This section searches 13 crystals of space group Fm-3m that contain tungsten for a crystal with a volume per atom of 12.39 Å³, to within 0.20 Å³. Each candidate in turn is calculated in SevenNet 0.13.0 with SevenNet-0. As a guide, the known mean atomic mass of each candidate is collected in the table that follows.

| candidate | mean atomic mass (u) |
|---|---|
| MnW3 | 151.6 |
| AgW3 | 164.8 |
| TaW3 | 183.1 |
| Ca2CuWO6 | 42.4 |
| Mn3W | 87.2 |
| Sr2CuWO6 | 51.9 |
| NiW3 | 152.6 |
| CuWPb2O6 | 75.8 |
| W3Mo | 161.9 |
| V3W | 84.2 |
| Ag3W | 126.9 |
| AlW3 | 144.6 |
| WMo3 | 117.9 |

Within crystals of space group Fm-3m that contain tungsten, earlier results show the volume per atom mostly rising as the mean atomic mass does, so that a higher mean atomic mass points to a larger volume per atom. This guides the selection. The search starts with MnW3. Its volume per atom is 15.38 Å³. This is too high, so a crystal with a lower mean atomic mass comes next: CuWPb2O6, with 75.8 u. It gives 13.29 Å³. A straight line through the last two results puts the target at a mean atomic mass of about 43.2 u. Of the crystals left, Ca2CuWO6 comes nearest, at 42.4 u, and gives 12.35 Å³. The crystal sought is therefore this one, found within the tolerance of the target after three runs.